We search for the biaxial strain in the (001) plane at which the density of Sc3InN4 (C2/m) reaches 5.46 g/cm³ within 0.01 g/cm³, using PBE calculations in Quantum ESPRESSO 7.5. The available settings are limited to -1.5, -1, -0.5 and 0 %.

We start at 0 % and obtain 5.35 g/cm³. We know that stretching a crystal usually lowers its density. As the present value is too low, the search continues with -0.5 % and obtains 5.39 g/cm³. From a straight line through the two most recent runs, the target lies at roughly -1.38 %. At -1.5 %, the closest available setting, we find 5.46 g/cm³. This lies within the tolerance of the target, and the search ends here.

The following table collects every run from this section, in the order of execution.

```
strain (%)  density (g/cm³)
0                      5.35
-0.5                   5.39
-1.5                   5.46
```